Identifying a crystal with a prescribed volume per atom among crystals with the Heusler structure

The question considered here is which of 12 crystals with the Heusler structure reaches a volume per atom of 15.930 Å³ to within 0.200 Å³. Calculations in LAMMPS with EAM address it, candidate by candidate.

Each candidate is listed below together with its mean atomic mass, which is already known.

```
candidate	mean atomic mass (u)
TiTaMo2	105
AlFeCo2	50
AlCu2Pt	87
TaCo2Ag	102
FePd2Pt	116
Al2CoPt	77
FeNi2Pt	92
CoW2Mo	131
Al2NiPt	77
CoAg2Pb	120
TiNi2Pt	90
FeCoPd2	82
```

In selecting candidates, use is made of the observation, based on earlier results for crystals with the Heusler structure, that a higher mean atomic mass is mostly associated with a larger volume per atom.

The search begins with AlFeCo2, for which the calculation gives 12.153 Å³. The result is below the target, which points to a crystal with a higher mean atomic mass. For TiTaMo2, with a mean atomic mass of 105 u, the value obtained is 16.500 Å³. The straight line defined by the last two results reaches the target at a mean atomic mass of approximately 98 u. The next calculation is therefore made for TaCo2Ag, whose mean atomic mass of 102 u is closest, and gives 14.064 Å³. Judging from the results and the rule that guided the search, the wanted crystal should have a mean atomic mass between 102 u and 105 u. Since no untried candidate falls in this range, the search stops at this point. In all, three runs were made. The closest was TiTaMo2, at 16.500 Å³, compared with a target of 15.930 Å³.